Screening crystals of space group Imm2 by transverse speed of sound

We searched 14 crystals of space group Imm2 for a transverse speed of sound of 1.82 km/s within 0.08 km/s, running SevenNet-0 in SevenNet 0.13.0 on one candidate at a time.

Earlier calculations had given the mean nearest-neighbour distance for every candidate, as listed below.

| candidate | mean nearest-neighbour distance (Å) |
|---|---|
| Al2In3P5 | 2.4457 |
| Al4BAs5 | 2.3310 |
| TaNbAsP | 2.5606 |
| Nb2CO | 2.2449 |
| Hf2Ti2NbC4N | 2.2038 |
| NbAlO4 | 1.8402 |
| HfTi2CN2 | 2.1504 |
| Zn4Cd3O7 | 2.0548 |
| TaNbC2 | 2.2746 |
| In3As2P | 2.6094 |
| FeCoPt | 2.5603 |
| Li4Ag4S3O | 2.2293 |
| Hf2Ti2NbC2N3 | 2.2004 |
| ZrHfW2Mo2 | 2.8391 |

We relied on a trend seen earlier for crystals of space group Imm2, where those with a larger mean nearest-neighbour distance mostly had a lower transverse speed of sound.

The first candidate was In3As2P, with a transverse speed of sound of 1.95 km/s.

The result was above the target, so ZrHfW2Mo2 came next, at a larger mean nearest-neighbour distance of 2.8391 Å. It gave 1.84 km/s.

It met the target of 1.82 km/s, so no further crystals were examined.